Which strain along [110] under uniaxial stress brings the volume per atom of GaSe (I4/mcm) to 24.14 Å³, give or take 0.04 Å³? The calculations below, done with MACE-MPA-0 in MACE, settle it. Keep in mind that calculations could only be done for -2.4, -1.2, 0, +1.2 and +2.4 %.

First try: 0 %, which gives 24.31 Å³.

Given that stretching a crystal usually gives it more volume and that the result is too high, −1.2 % is next. That run returned 24.11 Å³. With that, the target is met within tolerance and no further runs are needed.